**Setting the band gap of GeSnO4 (I4_1md) by adjustment of biaxial strain in the (001) plane**

The objective is a band gap of 0.894 eV for GeSnO4 (I4_1md), to within 0.010 eV, by adjusting the biaxial strain in the (001) plane. Each run is a PBEsol calculation in VASP. Calculations are available only at the following settings: -1.5, 0, +1.5 and +3 %.

The first run, at 0 %, gives 1.030 eV. The value is too high, and one run alone does not indicate the direction of change. A second run at +3 % gives 0.893 eV. The result agrees with the target of 0.894 eV within the tolerance, so no further runs are needed. If interpolated between the runs, exactly 0.894 eV would correspond to approximately +2.98 %.